The task: find the strain along [0001] under uniaxial stress at which Al4SbAs2P (R3m) has a mean nearest-neighbour distance of 2.461 Å, give or take 0.001 Å. Calculations with MACE-MPA-0, run in MACE, will answer it. For this question, the allowed settings are -0.5, 0, +0.5 and +1 %. A run at any other setting is not possible.

The first calculation, at 0 %, gives 2.458 Å. So far the value is too low. Since stretching a crystal usually moves its atoms apart, the next setting should lie on the side this points to, so we try +0.5 %. It gives 2.461 Å. Since this lies within the tolerance, no further runs are needed.